## Selection from arsenic-doped crystals by change in volume per atom

This search looked among 14 arsenic-doped crystals for one with a change in volume per atom of 4.54 %, within 0.09 %, calculating one candidate after another with PBE in VASP 6.6.1. The candidates, with their distance to the site's neighbours from earlier calculations, were as follows.

```
candidate  crystal structure                                                                defect  mean distance to neighbours (Å)
PtIrSi2               Pmn2_1                                            As-doped, cell of 32 atoms                             2.65
Mg2SeS                  P3m1                                            As-doped, cell of 32 atoms                             2.61
MgZn2SeS2               P3m1  As-doped, +1.5% biaxial strain in the (0001) plane, cell of 24 atoms                             2.46
InAlSb2                  R3m                                            As-doped, cell of 28 atoms                             2.61
SiGe7                   P3m1                                            As-doped, cell of 32 atoms                             2.56
ZnCdTeSe                 R3m                                            As-doped, cell of 28 atoms                             2.56
InAg6Sn               P4/mmm                                            As-doped, cell of 32 atoms                             2.98
Ca2CdHgS4               P3m1                                            As-doped, cell of 32 atoms                             2.76
ScCuSi                 P-62m                                            As-doped, cell of 27 atoms                             2.66
SiGe2                   Cmcm                                            As-doped, cell of 24 atoms                             2.51
InAlN2                    Cm                                            As-doped, cell of 32 atoms                             2.40
Sn2TeSe                 R-3m                                            As-doped, cell of 28 atoms                             2.94
CuSi2P3                 P3m1                                            As-doped, cell of 24 atoms                             2.43
Hf4Ti4Si5               Cmmm                                            As-doped, cell of 26 atoms                             2.70
```

For arsenic-doped crystals, a larger distance to the site's neighbours had mostly gone with a smaller change in volume per atom in earlier results, and this was used to decide which candidate to try.

1. The search began with As-doped CuSi2P3, which gave 1.38 %.
2. The result was too low. Next came As-doped InAlN2, with a smaller distance to the site's neighbours of 2.40 Å, which gave 4.60 %.

This crystal met the target within the tolerance, so the search ended here.